At which strain along [110] under uniaxial stress does the volume per atom of TiN (rock salt) reach 9.351 Å³, within 0.005 Å³? We answer this with PBEsol calculations in VASP. The choice of setting is limited to -1, -0.5, 0, +0.5 and +1 %.

The first run, at 0 %, gives 9.303 Å³. The current result is too low. It is known that stretching a crystal usually gives it more volume. This points to +0.5 %, which gives 9.326 Å³. A straight line through the last two runs reaches the target at about +1.04 %. The nearest available setting is +1 %. It gives 9.350 Å³. The result meets the target of 9.351 Å³ within the tolerance. The search ends after three runs.

The table below lists all runs in the order they were made.

| strain (%) | volume per atom (Å³) |
|---|---|
| 0 | 9.303 |
| 0.5 | 9.326 |
| 1 | 9.350 |